### Share of N replaced by C and the lattice parameter a of TiN (rock salt)

The aim of this series of runs is to find the share of N replaced by C at which the lattice parameter a of TiN (rock salt) reaches 4.2652 Å, within 0.0040 Å. Each run is an AM05 calculation in VASP. Runs can be carried out at 0, 25, 50, 75 and 100 % and at no other settings.

A first calculation at 100 % returns 4.2889 Å. The search began at one end of the settings, where the result turned out too high. Only one direction was left open after that, and the following run, at 75 %, gave 4.2654 Å. The result falls within the tolerance around the target 4.2652 Å, which ended the search after two runs.